**Finding the biaxial strain in the (010) plane that gives Pt3IrSi4 (Pm) its wanted mean nearest-neighbour distance**

This search targets a mean nearest-neighbour distance of 2.4022 Å, within 0.0010 Å, for Pt3IrSi4 (Pm). The variable is the biaxial strain in the (010) plane, and PET-MAD-S 1.6 calculations in UPET 0.3.1 supply each value. Only the settings -2.4, -1.2, 0, +1.2 and +2.4 % enter the calculations, so the answer must come from among them.

At 0 %, the first calculation yields 2.4156 Å. The value so far is too high. Since stretching a crystal usually moves its atoms apart, the search moves to −2.4 %, which gives 2.4019 Å. This meets the target of 2.4022 Å within the tolerance, so no further runs are needed. Between the runs, an interpolation places the exact value of 2.4022 Å at about −2.35 %.